Among 11 films that contain titanium, one with a net spin moment per atom of 0.41 μB, within 0.02 μB, was sought. Candidates were calculated one after another with PBEsol in the unnamed plane-wave code.

The table below records the mean nearest-neighbour distance of each candidate, taken from earlier calculations.

```
candidate,crystal structure,film,mean nearest-neighbour distance (Å)
Ti3CrN4(010),C2/m,7.4 Å,1.98
Ti2Nb2SeO7(100),–,"13 Å, Se at the surface",1.99
TiCr2S4(001),C2/m,10.6 Å,2.31
TiAu(110),Pmma,6.1 Å,2.68
Ti2Co3Pt15(111),–,"11 Å, Ti at the surface",2.68
TiAlFe2(110),–,"8 Å, Ti at the surface",2.46
Ti3O5(001),Cmcm,14.9 Å,1.90
Ti2Cr2Sb3As(10-10),–,"14 Å, As at the surface",2.64
TiCo3(111),Cu3Au type,10.2 Å,2.47
Ti3Mn3Rh3Ge2Pb(110),–,"13 Å, Pb at the surface",2.54
TiAlAg2(110),P4/mmm,4.2 Å,2.66
```

Earlier data on films that contain titanium linked a larger mean nearest-neighbour distance with a larger net spin moment per atom in most cases. This relation, limited to films that contain titanium, directed the search. Candidate 1, Ti3Mn3Rh3Ge2Pb(110), gave a net spin moment per atom of 0.20 μB. Below target, so the search moved to a larger mean nearest-neighbour distance: Ti2Co3Pt15(111) (2.68 Å) gave 0.43 μB. The match was found here, after two runs.